Pd (fcc): setting the Debye temperature by share of Pd replaced by Au

Calculations with PET-MAD-S 1.6, run in UPET 0.3.1, are used to find the share of Pd replaced by Au at which Pd (fcc) has a Debye temperature of 248 K to within 5 K. Only the following settings can be calculated: 0, 25, 50, 75 and 100 %.

Starting at 25 % gives 224 K.

The result falls short of the target. To find the direction, a second run is made at 50 %, which gives 207 K.

The last step increased the distance from the target. A run at 0 %, on the other side, gives 249 K.

This meets the target: 249 K at 0 %, after three runs.

By interpolation between the runs, the setting for exactly 248 K is about 1.0 %.